## Setting the minimum direct gap of BaO (NiAs type) by varying the biaxial strain in the (10-10) plane

The question is this. At which biaxial strain in the (10-10) plane does the minimum direct gap of BaO (NiAs type) reach 2.330 eV, within 0.009 eV? Calculations with PBEsol in VASP 6.6.1 will answer it. Only the settings -3, -2, -1 and 0 % can be computed. Values between them are not available.

The first run, at -2 %, gives 2.360 eV.

The result lies too high. A single run cannot tell us the direction. A second run at -3 % gives 2.314 eV.

No available setting meets the target. The results for -3 % and -2 % enclose 2.330 eV, yet both fall outside the tolerance. Of these, -3 % comes nearest, with 2.314 eV. Linear interpolation places the target at about -2.7 %.